In this example we ask at which strain along [001] under uniaxial stress the maximum zone-centre phonon frequency without LO shift of NiSi2 (fluorite) reaches 355 cm⁻¹, within 2 cm⁻¹. We answer the question with calculations using PBEsol in GPAW. In the present case, a calculation can be run at -3, -2, -1 and 0 % only.

A first calculation is made at 0 %. The result is 331 cm⁻¹.

With the first run at an end of the range and its result too low, the remaining candidates lie on one side. -2 % is run next and gives 355 cm⁻¹.

This is within the tolerance of the target, so the search ends here after two runs.